We ask at which biaxial strain in the (0001) plane the volume per atom of Al2SeS (P-6m2) reaches 22.5 Å³, within 0.1 Å³, and answer this with PBE+D3(BJ) calculations in VASP 6.6.1. Calculations are available only at the following settings: -3.6, -2.4, -1.2 and 0 %.

The first run, at -2.4 %, gives 22.1 Å³.

The current value is too low, and the physics offers a clear guide here: stretching a crystal usually gives it more volume. Following this, the search turns to 0 %, where the value is 22.9 Å³.

The last two runs, joined by a straight line, point to roughly -1.2 %. At -1.2 %, the closest setting available, the value is 22.5 Å³.

That result is close enough to the target, so no further runs are needed. In total the search took three runs.